# Screening crystals of space group C2/m for a specified density of states near the Fermi level

Sought: one of 8 crystals of space group C2/m with a density of states near the Fermi level of 0.920 states/eV per atom, within 0.050 states/eV per atom. Candidates are calculated one at a time with PBEsol+SOC in VASP. The structures used here were relaxed with PBEsol in advance. Each candidate is listed with its known mean atomic mass:

| candidate | mean atomic mass (u) |
|---|---|
| SiGeSn | 73.1 |
| Nb2Co7 | 66.5 |
| Co4Ni | 58.9 |
| CeCO | 56.0 |
| InCo2 | 77.6 |
| Fe3Ni | 56.6 |
| Cr2CoSe4 | 68.4 |
| InCu2 | 80.6 |

For crystals of space group C2/m, earlier results link a higher mean atomic mass to a lower density of states near the Fermi level in most cases. The choice follows this rule.

The search starts with Nb2Co7, which gives 1.482 states/eV per atom. This is too high, so the next candidate has a higher mean atomic mass: InCo2, with 77.6 u. It gives 1.086 states/eV per atom. Too high. Next is a crystal with a higher mean atomic mass: InCu2, at 80.6 u. It gives 0.250 states/eV per atom. The search ended without a match. From the results and the search rule, the wanted crystal should have a mean atomic mass between 77.6 u and 80.6 u, but no untried candidate falls in that range. The closest result was that of InCo2, at 1.086 states/eV per atom.